Screening crystals of space group P4mm by formation energy

The runs below search 13 crystals of space group P4mm for one with a formation energy of -3.26 eV/atom, within 0.10 eV/atom. Candidates are taken in turn, and each is calculated with SevenNet-0 in SevenNet 0.13.0. Earlier calculations supply the mean nearest-neighbour distance of the candidates, and the table below gathers these values.

```
candidate     mean nearest-neighbour distance (Å)
TiTaW2                                     2.7450
ZnCrInFe                                   2.5413
Mn2Fe2Co3Pt7                               2.6428
Al3CoNiPt                                  2.5201
Sr2ZrHfO6                                  2.1934
Sr2HfTiO6                                  2.1468
NiPdSiGe                                   2.4865
Al5Ni3CuRu                                 2.5219
ZnCrAlFe                                   2.5179
AlGaCoRu                                   2.5103
BaYCuAgO5                                  2.1652
ZnCrGaFe                                   2.5274
ZrHfNi6B                                   2.3061
```

Since earlier results for crystals of space group P4mm show that those with a larger mean nearest-neighbour distance mostly also have a higher formation energy, the mean nearest-neighbour distance served as a guide in choosing the next candidate.

1. Calculating Al3CoNiPt first yields a formation energy of -0.76 eV/atom.
2. That result is too high, so the next candidate is a crystal with a smaller mean nearest-neighbour distance: BaYCuAgO5, whose mean nearest-neighbour distance is 2.1652 Å. It gives -1.73 eV/atom.
3. Since the value lies above the target, the search moves to a smaller mean nearest-neighbour distance and takes Sr2HfTiO6 (2.1468 Å), which yields -3.28 eV/atom.

This crystal is therefore the one the search was looking for, found after three runs.